This section determines the share of In replaced by Al at which GaIn5Te3Se3 (single layer) attains a lattice parameter b of 12.47 Å, with a tolerance of 0.03 Å. All runs use PET-OMat-S in UPET. The settings open to calculation are 0, 20, 60, 80 and 100 %.

Starting at 80 %, we obtain 12.05 Å. The result lies below the target. A single run cannot reveal the trend, so the next run is at 60 %. The value there is 12.16 Å. A straight line through the last two runs reaches the target at about 4 %. The nearest available setting is 0 %, and it gives 12.57 Å. A linear estimate from the last two runs puts the target near 15 %. We run at 20 %, the closest available setting, and obtain 12.48 Å. This value is close enough to the target of 12.47 Å. No further run is needed.

For reference, the next table records every run in this section. The rows follow the order in which the runs were made.

```
share replaced (%),b (Å)
80,12.05
60,12.16
0,12.57
20,12.48
```